## Finding the strain along [0001] under uniaxial stress at which Mg2ZnO3 (P-3m1) reaches a target minimum direct gap

The goal is a minimum direct gap of 3.194 eV for Mg2ZnO3 (P-3m1), within 0.005 eV, by adjusting the strain along [0001] under uniaxial stress. The runs below were done with PBEsol in VASP. The set of settings is fixed at -1.5, -1, -0.5 and 0 %, and runs outside that set are not possible.

Starting at -1.5 %, the calculation gives 3.222 eV. At an end of the range, the first value was too high. There is nothing further out to try, so the search steps inward to -1 %, where the value is 3.192 eV. This result is close enough to 3.194 eV, and the search ends after two runs.